Matching a target Young's modulus within crystals of space group Fmmm

Our aim is a crystal with a Young's modulus of 42 GPa, within 9 GPa, among 14 crystals of space group Fmmm. We calculate candidates one after the other with PET-OMAD-S in UPET 0.3.1.

Earlier calculations provide the volume per atom of each candidate, listed below.

| candidate | volume per atom (Å³) |
|---|---|
| TaW2 | 16.26 |
| Ta2Mo | 16.80 |
| TaNbSi | 15.92 |
| Mg3W2 | 17.28 |
| Nb2W3 | 16.38 |
| TaW6 | 15.94 |
| Ti2Zn3Rh3 | 13.81 |
| VW4 | 15.20 |
| BaAl4 | 22.94 |
| ZrTa2 | 18.81 |
| Nb2Ag | 17.16 |
| SrGa4 | 20.55 |
| NbMo2 | 15.98 |
| Pt6Si2Ge | 15.64 |

Earlier results for crystals of space group Fmmm show that those with a larger volume per atom mostly have a lower Young's modulus, and this guides the choice. First we calculate Pt6Si2Ge and obtain 137 GPa. The result is too high, so we move to a crystal with a larger volume per atom: Mg3W2, with 17.28 Å³. It gives 140 GPa. Against the rule of thumb, Mg3W2 takes us further from the target. The volume per atom is clearly not all that counts, and we go on. We are above the target and move to a larger volume per atom: SrGa4, at 20.55 Å³, yields 42 GPa. This crystal is the one the search looks for, so it ends here.